## Searching among crystals of space group Cmc2_1 for a chosen band gap

The task is to pick, from 11 crystals of space group Cmc2_1, a crystal with a band gap of 0.84 eV within 0.20 eV. We calculate the band gap with r2SCAN in GPAW, one candidate at a time.

For each candidate the volume per atom is already known from earlier calculations. These values are collected below.

```
candidate	volume per atom (Å³)
Cs2Te3	46.7
Na2S3	21.2
Cs2S3	35.0
Na2Se3	24.7
Li2GeS3	20.6
Cs2Se3	38.9
La3AlO6	15.6
Ge2N2O	13.8
LaY2AlO6	13.8
Si3Ge2C	16.9
ScTaO4	12.6
```

Earlier results for crystals of space group Cmc2_1 show that those with a larger volume per atom mostly have a smaller band gap. This guides the choice of the next candidate.

1. For Ge2N2O, the first candidate, the result is 3.41 eV.
2. The value lies above the target, so the next candidate should have a larger volume per atom. We choose Cs2S3 (35.0 Å³) and obtain 1.66 eV.
3. Following a straight line through the previous two results leads to a volume per atom of about 44.9 Å³, so the next candidate is Cs2Te3, at 46.7 Å³. It gives 0.77 eV.

This crystal is the one we were looking for, found after three runs.